**A crystal with a set degree of spin polarisation near the Fermi level, chosen from crystals of the CdI2 type**

This section searches 11 crystals of the CdI2 type for one whose degree of spin polarisation near the Fermi level is 75 %, within 3 %. Each candidate is calculated in turn with PBEsol in GPAW.

Values of the volume per atom for all candidates come from earlier calculations and are shown here.

| candidate | volume per atom (Å³) |
|---|---|
| Co2Pt | 12.35 |
| FeMo2 | 14.07 |
| VTe2 | 23.56 |
| Co2Cu | 10.80 |
| CoCu2 | 11.07 |
| Co2Ni | 10.47 |
| Co2Pd | 12.08 |
| CoNi2 | 10.45 |
| Co2Rh | 11.82 |
| CoIr2 | 13.01 |
| CoRu2 | 12.47 |

Since earlier results for crystals of the CdI2 type show that those with a larger volume per atom mostly have a lower degree of spin polarisation near the Fermi level, the volume per atom of each candidate offered a guide to where its degree of spin polarisation near the Fermi level would lie. For the first candidate, CoCu2, the calculated degree of spin polarisation near the Fermi level is 55 %. With the value too low, a candidate with a smaller volume per atom follows. Co2Ni, whose volume per atom is 10.47 Å³, gives 67 %. The result is too low. Turning to a smaller volume per atom, the next candidate is CoNi2 (10.45 Å³), which gives 73 %. This matches the target of 75 %, so the search stops with this crystal.